Picking a crystal by surface energy among films with (100) faces that contain phosphorus

Task: among 10 films with (100) faces that contain phosphorus, find one with a surface energy of 0.63 J/m², within 0.04 J/m². Each candidate is calculated separately with MACE-MPA-0+D3(BJ) in MACE 0.3.16.

The table below lists the mean nearest-neighbour distance of every candidate, taken from earlier calculations.

```
candidate       crystal structure    film  mean nearest-neighbour distance (Å)
AlGa4P5(100)                I-4m2   7.8 Å                               2.3320
GaIn2AsP2(100)               Imm2   4.2 Å                               2.4070
Al3PN2(100)                  Imm2   6.7 Å                               1.9181
Al4GaP5(100)                 Imm2   3.9 Å                               2.3066
Al4InSb4P(100)                I-4  19.2 Å                               2.5470
P3N5(100)                    Imm2   5.2 Å                               1.5596
In3SbAsP(100)                Imm2   6.5 Å                               2.6163
GaAlP2(100)                Pmn2_1   7.7 Å                               2.3230
In5AsP4(100)                 Imm2   8.5 Å                               2.5344
Ga2InAs2P(100)               Imm2   8.1 Å                               2.4354
```

The choice is guided by earlier results for films with (100) faces that contain phosphorus, where a lower surface energy is mostly found together with a larger mean nearest-neighbour distance.

1. As a first candidate, GaAlP2(100) gives 0.97 J/m².
2. With the value above the target, Al4InSb4P(100) is chosen for its larger mean nearest-neighbour distance of 2.5470 Å. It yields 0.94 J/m².
3. Since the result is too high, we pick a crystal with a larger mean nearest-neighbour distance, namely In3SbAsP(100) (2.6163 Å), and get 0.65 J/m².

This crystal matches the target of 0.63 J/m² within the tolerance, so it is the one we were looking for.